This section finds the pressure giving CO2 (Pnma) an effective hole mass of 3.617 mₑ, within 0.040 mₑ, using LDA calculations in GPAW with local orbitals. Input structures: relaxed with HSE06+D3. Calculations are available only at 0, 0.5, 1, 1.5 and 2 GPa.

Starting value: 3.932 mₑ at 0.5 GPa. Above target, direction unknown. Next run at 1 GPa: 3.744 mₑ. From the last two points, a straight line predicts the target at about 1.34 GPa. Running at 1.5 GPa, the nearest available value, gives 3.592 mₑ. This is within the tolerance, and the search ends.